**Adjusting the share of Ti replaced by Zr to set the volume per atom of TiB2 (P6/mmm)**

At which share of Ti replaced by Zr does the volume per atom of TiB2 (P6/mmm) reach 9.36 Å³, within 0.10 Å³? We answer this with a series of PET-OMAD-S calculations in UPET 0.3.1. Only the settings 0, 33.3, 66.7 and 100 % were available for the calculations, and any answer must be drawn from them.

Starting at 33.3 %, the calculation returns 9.03 Å³.

The result lies below the target, and with only one run the direction is unknown, so a second run follows at 66.7 %, giving 9.56 Å³. Between 33.3 % and 66.7 %, two neighbouring settings, the result crosses 9.36 Å³, but neither value is close enough to count. The best available is 66.7 %, which gives 9.56 Å³. Interpolating linearly between the two suggests that the target would be met at about 54 %.